The lattice parameter c of GaAl3As4 (Amm2) is to be brought to 11.61 Å, within 0.05 Å, by adjusting the share of As replaced by Sb. Each run is an r2SCAN calculation in GPAW. Results can be obtained at 0, 25, 50, 75 and 100 % and at no other setting.

The first calculation, at 0 %, yields 11.36 Å. The search began at the end of the range. That first value was too low. So the remaining settings all lie on one side. Next comes 25 %, which gives 11.61 Å. The result meets the target within the tolerance, and the search stops here, after two runs.